Using PET-OMAD-S+D3(BJ) in UPET, we searched among 12 crystals that contain copper for one whose Young's modulus is 56.42 GPa, allowing a deviation of 2.00 GPa, and calculated the candidates one by one. Previous calculations provide the formation energy for all candidates, which are summarised in the table that follows.

```
candidate        structure  formation energy (eV/atom)
CuSbTe2               Pnma                        0.02
In2Cu2SeS3              C2                       -0.50
InCd2CuSe4           I-42m                       -0.40
InCuTe2              I-42d                       -0.12
Ga2Cu2SeS3              C2                       -0.60
Zn2Cu4SiGeSe8         Amm2                       -0.30
Cu4BrCl3             P-43m                       -0.36
Al2Cu2SeS3              C2                       -0.79
ZnCu2SnSe2S2            P1                       -0.42
CuCl           zinc blende                       -0.38
AlCuSi2N4              I-4                       -1.11
Cu4Br3Cl             P-43m                       -0.32
```

Within crystals that contain copper, earlier results show the formation energy and the Young's modulus moving in opposite directions for the most part, with a higher formation energy mostly meaning a lower Young's modulus, and this informed the order of the search.

A first calculation, for CuCl, yielded a Young's modulus of 20.20 GPa. Since the value lay below the target, the next candidate was In2Cu2SeS3, which has a lower formation energy of -0.50 eV/atom, and its calculation returned 57.68 GPa. This is the crystal that was sought, so the search ended here after two runs.